Which of 14 crystals that contain selenium has a density of 7.3 g/cm³, to within 0.1 g/cm³? To answer this, candidates are calculated one after another with r2SCAN+rVV10, using VASP.

The known values of mean atomic mass for the candidates are collected in the table below.

| candidate | structure | mean atomic mass (u) |
|---|---|---|
| Ga2SeS | P-6m2 | 62.6 |
| TaSnSe2S2 | P-3m1 | 87.0 |
| Ge2TeSe | P2_1/m | 88.0 |
| HgAsSe2 | R-3m | 108.4 |
| TiSnSe2S2 | P2/m | 64.8 |
| NbSe2 | R3m | 83.6 |
| BSe | P-3m1 | 44.9 |
| HfNbW2Se8 | Pmm2 | 105.9 |
| Al2SeS | P-6m2 | 41.2 |
| ZrHfSn2Se4S4 | C2/m | 79.3 |
| HfSe2 | P6_3/mmc | 112.1 |
| HfPtSe2S2 | P-3m1 | 99.3 |
| WSeS | R3m | 98.3 |
| Ge2Sb2Se5 | P3m1 | 87.1 |

Earlier results for crystals that contain selenium show that those with a higher mean atomic mass mostly have a higher density, and this guides the choice of candidates. The first candidate is HgAsSe2, whose density comes out as 7.9 g/cm³. Because the result is too high, a candidate with a lower mean atomic mass followed, namely HfPtSe2S2 with 99.3 u. The calculated value is 7.4 g/cm³. This identifies the crystal sought, and no further candidates need to be examined.